Which of 11 crystals that contain oxygen has a shear modulus of 17.2 GPa, within 3.0 GPa? We calculate the shear modulus for one candidate at a time, with SevenNet-l3i5 in SevenNet. From earlier calculations we already know the formation energy for each candidate:

| candidate | formation energy (eV/atom) |
|---|---|
| BaHfAl2O6 (P4/mmm) | -2.848 |
| SrPbSb4O12 (P-31m) | -1.679 |
| AlAuSb4O12 (P2/m) | -1.275 |
| LuAl3O6 (R3) | -3.118 |
| HfTa3O8 (Cmmm) | -2.620 |
| ZrHf3O8 (P1) | -3.502 |
| TiAl3O6 (R3) | -2.913 |
| CdCu2SiO4 (P-3m1) | -0.844 |
| YNbGe2O8 (I-4) | -2.282 |
| Hf2TiNbO8 (Cmm2) | -3.094 |
| La2SeSO (Pmn2_1) | -2.643 |

For crystals that contain oxygen, earlier results suggest that the shear modulus is mostly lower when the formation energy is higher. We let this guide the search.

1. The calculation for BaHfAl2O6, the first candidate, gives 107.5 GPa.
2. Too high. We pick a crystal with a higher formation energy, CdCu2SiO4 (-0.844 eV/atom), and get 18.1 GPa.

That is close enough to the target of 17.2 GPa, so this crystal is the answer.